## Finding the pressure that gives MoSnS4 (Imma) the wanted volume per atom

Question: which pressure brings the volume per atom of MoSnS4 (Imma) to 21.542 Å³, within 0.050 Å³? We use SevenNet-0 calculations in SevenNet to find out. The available settings are 0, 0.5, 1 and 1.5 GPa. No other values can be used.

We start at 0 GPa. The result is 22.641 Å³. The value so far is too high. Since pressure lowers the volume per atom, we move to 0.5 GPa. It gives 22.251 Å³. From the last two runs, a straight line points to about 1.41 GPa. We use 1.5 GPa, the nearest available setting. The result is 21.550 Å³. The result is within the tolerance. The search is done.

The next table shows every run described above, in order.

| pressure (GPa) | volume per atom (Å³) |
|---|---|
| 0 | 22.641 |
| 0.5 | 22.251 |
| 1.5 | 21.550 |